Among 11 crystals that contain aluminium, the one with a formation energy of −0.340 eV/atom, within 0.040 eV/atom, was sought. The formation energy was calculated for one candidate at a time with PBE in GPAW.

The mean atomic mass of each candidate is already known and is listed below.

```
candidate	mean atomic mass (u)
Y3Sc2Al6InN12 (P31m)	33.4
Ti4Al2CN (P-3m1)	33.9
Ba3Sr2Al9 (R3m)	59.3
Al2InP3 (Cmc2_1)	43.6
AlInCu2O4 (C2/m)	41.6
Ba3Hf3Al2C2 (P-4m2)	102.5
TiAl2Co (P4/mmm)	40.2
AlCoCu2 (P2/m)	53.3
Al4NiCu2Ir (Pmmm)	60.7
Sc2Ta2Al3GaSi4 (C2)	59.6
AlIn2As3 (Cm)	80.2
```

The selection was guided by earlier results for crystals that contain aluminium, in which a higher mean atomic mass is mostly accompanied by a higher formation energy.

The calculation for Y3Sc2Al6InN12, taken first, gave −1.135 eV/atom. As the value fell short of the target, Al4NiCu2Ir, whose mean atomic mass is higher at 60.7 u, was calculated next and gave −0.490 eV/atom. This result is too low, so a candidate with a higher mean atomic mass was taken next: AlIn2As3, with a mean atomic mass of 80.2 u. It gave −0.315 eV/atom. With this, the sought crystal was found after three runs in total.